# Screening crystals of four elements by minimum direct gap

The task is to find which of 14 crystals of four elements has a minimum direct gap of 1.36 eV, within 0.10 eV. The minimum direct gap is calculated for one candidate at a time, with PBEsol in VASP.

Earlier calculations give the formation energy of each candidate. The table lists them.

```
candidate	structure	formation energy (eV/atom)
MgCd5Te3Se3	P3m1	-0.527
Mg3SiGe2N6	C2/m	-0.705
Sr3HfSnO7	I4mm	-2.902
HfTiN2F2	P-4m2	-2.202
Mg2Zn2OF6	Pmmn	-2.744
GaCu2BiO4	P-3m1	-0.979
NaPb2BiO6	P4mm	-1.048
KGeAsO	R3m	-0.342
SrHf2PbO6	I-42m	-3.082
Lu2ScAlO6	C2/m	-3.441
KLiTa2S6	R3	-0.976
Ba2BiSbO6	C2/m	-2.170
KLiTa2O6	Pmm2	-2.738
Ga5SbAs2P2	Cm	-0.286
```

Among crystals of four elements, a higher formation energy mostly goes with a smaller minimum direct gap. Earlier results show this. The choice of candidate follows from it.

1. A first calculation for Lu2ScAlO6 gives 3.81 eV.
2. That is too high. The next candidate has a higher formation energy. It is NaPb2BiO6, with a formation energy of -1.048 eV/atom. It gives 0.68 eV.
3. That is too low. The next candidate has a lower formation energy. It is Ba2BiSbO6, with a formation energy of -2.170 eV/atom. It gives 2.67 eV.

In total, three runs were made. None produced the wanted crystal. Judging by the results and the guiding rule, the formation energy sought lies between -2.170 eV/atom and -1.048 eV/atom. No remaining candidate has a formation energy in that span. The closest value, 0.68 eV, belongs to NaPb2BiO6.